Runs with PET-MAD-S 1.6 in UPET were used to locate the biaxial strain in the (100) plane at which the mean nearest-neighbour distance of BaAl4 (I4/mmm) equals 2.87 Å to within 0.01 Å. Runs are restricted to the following settings: -4.5, -3, -1.5 and 0 %.

Starting at −4.5 %, the result is 2.76 Å. So far the value is too low. The next setting follows from the fact that stretching a crystal usually moves its atoms apart, which points to −3 %. Its result is 2.80 Å.

From the last two runs, a linear estimate lands at about −0.4 %. At 0 %, the closest setting available, the result is 2.87 Å. The value is acceptably close to 2.87 Å, so no further runs are needed.